Finding the biaxial strain in the (0001) plane that gives ZnS (wurtzite) the wanted volume per atom

We want to find the biaxial strain in the (0001) plane that brings the volume per atom of ZnS (wurtzite) to 20.230 Å³, within 0.040 Å³. The volume per atom is calculated with revPBE+D3(BJ), using SIESTA 5.4.2. Calculations can be run only at the following settings: 0, +1, +2 and +3 %.

At 0 %, the first calculation gives 19.721 Å³. The value so far is too low. Since stretching a crystal usually gives it more volume, the next run moves to +1 %, which gives 19.988 Å³. Drawing a straight line through the last two results gives about +1.9 % for the target. The closest setting that can be run is +2 %. It gives 20.258 Å³. This meets the tolerance, and no further runs are needed.

The following table gives each run in turn, in the same order as the calculations were done.

| strain (%) | volume per atom (Å³) |
|---|---|
| 0 | 19.721 |
| 1 | 19.988 |
| 2 | 20.258 |